### Finding the thickness of a film with (101) faces that gives BaSrCl4 (P4/mmm) a target ionisation energy

The question is at which thickness of a film with (101) faces the ionisation energy of BaSrCl4 (P4/mmm) reaches 8.016 eV, within 0.005 eV. I answered it with HSE06@PBE calculations in GPAW. Before these calculations, the structures had been relaxed with a different method, PBEsol. You can't pick an arbitrary value here. Runs are possible only at 4.1, 8.2, 12.3 and 16.3 Å.

At 16.3 Å the result is 8.120 eV.

Too high on the first try, and that try was already at one end of the range. So the remaining candidates all lie on one side, and the next run uses 8.2 Å, giving 8.056 eV.

The direction was right, but the change was too small. Going further, to 4.1 Å, gives 8.018 eV.

The result is within the tolerance around the target, which ends the search after three runs.